## The maximum zone-centre phonon frequency without LO shift of crystals of three elements: a search for a set value

Which of 15 crystals of three elements has a maximum zone-centre phonon frequency without LO shift of 377 cm⁻¹, within 20 cm⁻¹? We calculate the maximum zone-centre phonon frequency without LO shift for one candidate at a time, with PET-OMat-S in UPET.

The volume per atom of every candidate is known from earlier calculations. Here they are.

```
candidate	volume per atom (Å³)
TiWC (P3m1)	12.66
Hf4TiSi5 (Immm)	18.71
YIn4N5 (I4/mmm)	13.46
Fe2TeSe (R-3m)	16.47
Al5GaN6 (R3)	10.82
Ta4FeS8 (F-43m)	19.38
Co3Pd2Si10 (R-3m)	14.12
ZrNb4N5 (C2/m)	11.31
ZrCoSi2 (P4/mmm)	14.30
Ti3NbN4 (P4/mmm)	10.02
Cu4AgCl5 (Immm)	18.01
AgPN2 (I-42d)	11.27
La5Pb3Cl (P6_3/mcm)	31.92
HfVNi4 (Pmmn)	12.86
Zn4SnSe5 (I4/mmm)	21.16
```

Earlier results hold a useful hint for crystals of three elements. Those with a larger volume per atom tend to have a lower maximum zone-centre phonon frequency without LO shift. So the volume per atom guides the search.

We start with Al5GaN6. The result is 703 cm⁻¹. This lies above the target. So we move to a larger volume per atom. Cu4AgCl5 has 18.01 Å³ and gives 207 cm⁻¹. The straight line through the last two results reaches the target at a volume per atom of about 15.55 Å³, and Fe2TeSe (16.47 Å³) is closest among those left. It gives 251 cm⁻¹. Linear estimate puts the volume per atom at about 12.06 Å³, so TiWC (12.66 Å³) is next. It gives 672 cm⁻¹. A linear estimate through the two most recent results gives a volume per atom of about 15.33 Å³. Of the candidates still available, ZrCoSi2 lies nearest at 14.30 Å³, and its result is 373 cm⁻¹. With this crystal the search is complete.